The candidates are 12 crystals of three elements. The goal is a band gap of 1.7 eV, within 0.1 eV. We calculate the band gap of one candidate after another, with revTPSS in VASP. All structures had been relaxed with PBE first. That is a different method from the one used here. The mean atomic mass of each candidate is already known:

| candidate | mean atomic mass (u) |
|---|---|
| ZnIn2O4 (spinel) | 51.3 |
| SrAuBi (P6_3/mmc) | 164.5 |
| Au3Pd3Sn2 (R-3m) | 143.4 |
| Ga2CdSe4 (I-4) | 81.1 |
| K2ReBr6 (Fm-3m) | 82.6 |
| MgZnO2 (P3m1) | 30.4 |
| V6OsGe (Pm-3) | 71.1 |
| Pb5Te4S (I4/mmm) | 157.8 |
| Cd5Te3Se2 (Cm) | 110.3 |
| HfTi3O8 (Cm) | 37.5 |
| TaBiO4 (P-4m2) | 75.7 |
| CoAgSi2 (Pmn2_1) | 55.7 |

Earlier results for crystals of three elements help here. In these, the band gap is mostly smaller when the mean atomic mass is higher. CoAgSi2 is calculated first. Its band gap is 0.0 eV. That is too low. So a crystal with a lower mean atomic mass is next: MgZnO2, with 30.4 u. It gives 1.7 eV. This is the crystal we were looking for.